# Strain along [001] under uniaxial stress needed for the target transverse strain of Si3GeSn2 (Imm2)

This report tracks a search for the strain along [001] under uniaxial stress that brings the transverse strain of Si3GeSn2 (Imm2) to -0.23 % within 0.05 %, using r2SCAN in VASP. The available settings are limited to -1.6, -0.8, +0.8 and +1.6 %.

The first result, at +1.6 %, is -0.44 %. It is known that a crystal that is stretched in one direction usually shrinks across it. With the value too low, the next setting is +0.8 %, and it gives -0.23 %. That lies within tolerance of the target of -0.23 %. The search ends after two runs.